The question here is which of 9 crystals of four elements has a mean nearest-neighbour distance of 2.787 Å, to within 0.020 Å. I calculated the mean nearest-neighbour distance of the candidates one after another with PBE, using SIESTA.

The candidates and their known mean atomic masses are shown in the table below.

| candidate | mean atomic mass (u) |
|---|---|
| AuPd3SnBi (P3m1) | 140.7 |
| In2NiAu4Sn (Pmm2) | 149.4 |
| Zr3HfAl2C2 (P3m1) | 66.3 |
| Mg6SbAsP2 (C2/m) | 40.4 |
| Na2LiTlF6 (Fm-3m) | 37.1 |
| BaSrNb2O6 (P4/mmm) | 50.7 |
| Zn4GaAgOs2 (R-3m) | 102.4 |
| ZrSnPb2O6 (P4mm) | 72.0 |
| Mg2InPO2 (I4/mmm) | 37.7 |

Among crystals of four elements, a higher mean atomic mass has in earlier calculations mostly gone together with a larger mean nearest-neighbour distance, and I relied on this to choose the next candidate.

I began with Na2LiTlF6 and found a mean nearest-neighbour distance of 2.200 Å. This is too low, so I turned to a crystal with a higher mean atomic mass: In2NiAu4Sn, whose mean atomic mass is 149.4 u. It gave 2.794 Å. This crystal is therefore the one I was looking for.